The volume per atom of crystals of space group Cm and the search for a target value

The task is to find, among 10 crystals of space group Cm, a crystal with a volume per atom of 14.42 Å³ within 0.50 Å³. We calculate one candidate after another with PBEsol, using the unnamed plane-wave code.

Each candidate comes with a known mean atomic mass, listed in the table below.

\begin{tabular}{lr}
\hline
candidate & mean atomic mass (u) \\
\hline
ScGa7N8 & 40 \\
Mg3Zn5O8 & 33 \\
Al3Cu2 & 42 \\
Ge & 73 \\
SiC3 & 16 \\
SiGe3 & 61 \\
Al4W & 58 \\
SrCl2 & 53 \\
AlGaInBAs4 & 65 \\
Al3GaO6 & 25 \\
\hline
\end{tabular}

The choice follows a trend from earlier results. In crystals of space group Cm, the volume per atom is mostly larger when the mean atomic mass is higher. The search opens with Al4W, which gives 15.84 Å³. With the result above the target, we turn to a lower mean atomic mass. The candidate SrCl2 has a mean atomic mass of 53 u and gives 27.47 Å³. Against the rule of thumb, SrCl2 takes us further from the target. The mean atomic mass alone does not decide the outcome, and we go on. Since the last value is too high, the next candidate is Al3GaO6, with a lower mean atomic mass of 25 u. We obtain 9.66 Å³. From a linear estimate based on the last two results, we expect the target near a mean atomic mass of 32 u. The nearest remaining candidate is Mg3Zn5O8, at 33 u, which yields 11.82 Å³. We fit a straight line to the last two results and obtain a mean atomic mass of about 43 u for the target. The closest remaining candidate, Al3Cu2 with 42 u, gives 14.50 Å³. That is close enough to 14.42 Å³, and the search ends with this crystal.